The task is to find, among 14 crystals that contain titanium, a crystal with a minimum direct gap of 5.4 eV, to within 0.1 eV, calculating one candidate at a time with r2SCAN in VASP 6.6.1.

Each candidate's mean atomic mass is already available, as listed here:

```
candidate              mean atomic mass (u)
Lu4Ti3O12 (R-3)                        54.5
MgTiO3 (R3c)                           24.0
NaHfTiBiO6 (F-43m)                     55.4
Ba3ZrTi2O9 (Cmmm)                      49.5
ZrTi2O6 (P-3m1)                        31.4
Mg4TiSnO8 (F-43m)                      28.0
BaTiAl2O6 (R32)                        33.5
Ba3Ti2SnO9 (Amm2)                      51.4
Ba2SrTi3O9 (P4/mmm)                    43.3
Sr2HfTiO6 (Fm-3m)                      49.8
K2TiF6 (P-3m1)                         26.7
TiPbSO2 (P4/mmm)                       63.8
TiSnS4 (P-4m2)                         49.1
TiAlAu (half-Heusler)                  90.6
```

We lean on earlier results for crystals that contain titanium here, which show that those with a higher mean atomic mass mostly have a smaller minimum direct gap. The first calculation is for Ba3Ti2SnO9, and the result is 3.2 eV. We're below the target, so we pick K2TiF6, whose mean atomic mass of 26.7 u is lower. That gives 5.4 eV. That matches the target of 5.4 eV, so this is the crystal the search was after.